## Searching among films that contain oxygen for a given electron affinity

One of 14 films that contain oxygen is wanted whose electron affinity is 3.094 eV within 0.200 eV. The electron affinity comes from r2SCAN runs in VASP 6.6.1, one crystal per run. Table: band gap of each candidate, from earlier calculations.

```
candidate,crystal structure,film,band gap (eV)
LiScO2(001),P4_12_12,9.9 Å,3.94
NaSbO2(110),C2/c,9.2 Å,2.21
Li2MgZrO4(100),I-4m2,8.4 Å,4.35
MgZnO2(010),C2/m,7.5 Å,1.33
GeO2(101),rutile,4.8 Å,4.04
MgTi2O5(001),Cmcm,5.0 Å,3.18
Al2SiGeO7(010),Cm,3.9 Å,1.81
CsClO3(11-20),R3m,9.5 Å,5.89
SrWO4(001),I4_1/a,5.9 Å,4.93
SiGeO4(001),P-42_1m,11.2 Å,1.63
TiGeO4(100),I-4m2,7.4 Å,3.40
Zn2AgBO4(100),I-42m,7.1 Å,1.09
Ta2O5(010),Pmmn,6.5 Å,2.37
LaVO4(110),I4_1/amd,7.9 Å,3.27
```

In earlier results for films that contain oxygen, band gaps and electron affinities mostly move in opposite directions: a larger band gap, a smaller electron affinity. The selection follows this trend.

First run: MgZnO2(010), giving 3.586 eV. Since that is too high, Al2SiGeO7(010), with a larger band gap of 1.81 eV, is next. Result: 4.158 eV. The result for Al2SiGeO7(010) moved away from the target, against the rule of thumb, so the band gap is not all that matters. Since that is too high, MgTi2O5(001), with a larger band gap of 3.18 eV, is next. Result: 3.043 eV. This crystal is the one sought, and the search ends here.